The aim is to identify, among 11 crystals that contain niobium, a crystal with an effective electron mass of 0.321 mₑ within 0.040 mₑ, calculating the effective electron mass of one candidate after another with PBE in SIESTA 5.4.2.

Values of the minimum direct gap from earlier calculations are available for all candidates and are shown below.

| candidate | structure | minimum direct gap (eV) |
|---|---|---|
| Li2NbPO6 | R3 | 3.2 |
| Li2TaNbO6 | R-3 | 2.9 |
| NbGaO4 | Cmmm | 1.5 |
| NbAg3S4 | P-43m | 1.9 |
| LaNbPb2O6 | Pmm2 | 2.1 |
| TaNb3N4 | Pmm2 | 0.6 |
| NbTlO4 | Cmmm | 0.9 |
| Ba2LaNbSe6 | C2/m | 0.4 |
| Nb3Al3N8 | P-6 | 1.2 |
| TaNbAg2O6 | P4/m | 1.3 |
| NbAlCd2S6 | R3 | 1.1 |

Earlier results for crystals that contain niobium show that those with a larger minimum direct gap mostly have a larger effective electron mass, and this guides the choice of candidates.

The crystal NbGaO4 comes first, and its effective electron mass turns out to be 0.558 mₑ. As the result is too high, the search moves to a smaller minimum direct gap and takes NbAlCd2S6 (1.1 eV), which comes out at 0.325 mₑ. The result lies within the allowed deviation from the target, and this crystal ends the search.